Search over pressure for a target density in SiC (zinc blende)

Task for SiC (zinc blende): tune the pressure until the density hits 3.26 g/cm³, within 0.01 g/cm³. All runs use PBE in Quantum ESPRESSO 7.5. The only settings we can calculate are 0, 2, 4 and 6 GPa.

At 0 GPa the calculation returns 3.17 g/cm³. The current value is too low. Because pressure raises the density, the search continues with 4 GPa and gets 3.23 g/cm³. A straight line through the last two runs reaches the target at about 6.0 GPa. The nearest available setting is 6 GPa, and it gives 3.26 g/cm³. Target reached: 6 GPa gives 3.26 g/cm³. Total: three runs.

All runs so far appear here in order:

```
pressure (GPa)  density (g/cm³)
0                          3.17
4                          3.23
6                          3.26
```